## Crystals that contain magnesium: selection by mean nearest-neighbour distance

Calculations with PET-OMat-S in UPET, made for one candidate at a time, are used to identify which of 10 crystals that contain magnesium has a mean nearest-neighbour distance of 2.82 Å, within 0.03 Å. Listed below is the mean atomic mass of each candidate, known before the search.

| candidate | structure | mean atomic mass (u) |
|---|---|---|
| Mg3Hg3As2P | P-6 | 95.06 |
| Mg4ReN4 | P-43m | 37.72 |
| MgCd2HgS4 | I-42m | 72.24 |
| Mg6Zn2AlN | P4/mmm | 31.76 |
| Mg4Cu4Se3S5 | R3m | 46.79 |
| Mg4Te2SeS | Cm | 57.93 |
| MgSe | P6_3mc | 51.64 |
| MgSiO3 | R3c | 20.08 |
| Ca2MgZnI2N2 | Cmm2 | 56.46 |
| MgZrB2O6 | R-3 | 23.31 |

For crystals that contain magnesium, earlier results indicate that the mean nearest-neighbour distance is mostly larger where the mean atomic mass is higher. This trend guides the choice. For the first candidate, MgZrB2O6, the mean nearest-neighbour distance comes out as 1.54 Å. A higher mean atomic mass is needed after this low result, and Mg3Hg3As2P, at 95.06 u, is calculated next, giving 2.80 Å. That crystal meets the target of 2.82 Å, and the search stops here.